We determine the share of P replaced by N for which the Debye temperature of AlGa5As3P3 (Pm) comes to 372 K, within 2 K, by a sequence of calculations with PET-MAD-S 1.6 in UPET. At settings other than 0, 33.3, 66.7 and 100 %, no runs could be done.

The first run, at 66.7 %, gives 404 K.

This value is too high. Since a single run does not indicate in which direction to proceed, a second run is made at 33.3 %. It gives 382 K.

The change was in the right direction but insufficient, so the setting is moved further to 0 %. This gives 373 K.

This result is close enough to the target of 372 K, so the search stops here, after three runs in total.

The runs are summarized below in the order in which they were performed.

```json
[
  {"share replaced (%)": 66.7, "elastic Debye temperature (K)": 404},
  {"share replaced (%)": 33.3, "elastic Debye temperature (K)": 382},
  {"share replaced (%)": 0, "elastic Debye temperature (K)": 373}
]
```